Which of 10 crystals with the zinc-blende structure comes to a minimum direct gap of 2.7 eV, within 0.1 eV, was determined through successive mBJ calculations in VASP, one candidate per run. The atomic positions and cell shapes had been optimized beforehand with PBE.

For all candidates, the mean atomic mass is known beforehand, as shown below.

| candidate | mean atomic mass (u) |
|---|---|
| SiC | 20.05 |
| AlSb | 74.37 |
| AlAs | 50.95 |
| BN | 12.41 |
| TiC | 29.94 |
| MgTe | 75.95 |
| AlN | 20.49 |
| BP | 20.89 |
| AlP | 28.98 |
| GaP | 50.35 |

Earlier results for crystals with the zinc-blende structure show that those with a higher mean atomic mass mostly have a smaller minimum direct gap, and this trend guided the choice.

The initial candidate, AlP, has a calculated minimum direct gap of 4.0 eV.

Too high a value calls for a higher mean atomic mass, so GaP, with 50.35 u, follows and gives 2.7 eV.

Its result meets the target of 2.7 eV within the tolerance, which identifies it as the crystal sought.